# Screening of crystals of three elements for Young's modulus

For 11 crystals of three elements, the question is which one reaches a Young's modulus of 171.8 GPa within 5.0 GPa. One candidate after another is calculated with CHGNet 0.3.0, using the chgnet package. Known from earlier calculations, the volume per atom of the candidates is as follows.

| candidate | structure | volume per atom (Å³) |
|---|---|---|
| MgTaO3 | cubic perovskite | 12.9 |
| ZnCd3Se4 | P-43m | 28.2 |
| TaRuO4 | Cmmm | 11.6 |
| MgFe2O4 | spinel | 11.1 |
| MgVO3 | cubic perovskite | 11.0 |
| Y3InN4 | Cmmm | 14.5 |
| Ca3PbO | Pm-3m | 23.4 |
| HfV3O8 | P2/m | 10.9 |
| CsGeI3 | cubic perovskite | 43.6 |
| LiZnAs | half-Heusler | 17.8 |
| AlIn3P4 | P-43m | 24.5 |

For crystals of three elements, earlier results indicate that the Young's modulus is mostly lower where the volume per atom is larger. This trend guides the choice. For the first candidate, ZnCd3Se4, the Young's modulus comes out as 14.7 GPa. The value is below the target. Moving to a smaller volume per atom, the search turns to HfV3O8 (10.9 Å³), which gives 172.3 GPa. With this value inside the tolerance, the search is complete after two runs.